Calculations with PBEsol+D3 in SIESTA 5.4.2 are used to find at which biaxial strain in the (001) plane the band gap of MgSiO3 (Cmcm) comes to 5.38 eV, within 0.03 eV. Prior to the calculations, HSE06 was used to relax the crystal structures. Runs could be performed at -3, -2, -1 and 0 % and at no other settings.

A first calculation at -3 % gives 5.55 eV. With the first run placed at the extreme end of the range and its result too high, the search could only move in one direction. -2 % was therefore tried next, giving 5.39 eV. That result is within the tolerance, and no further runs were needed.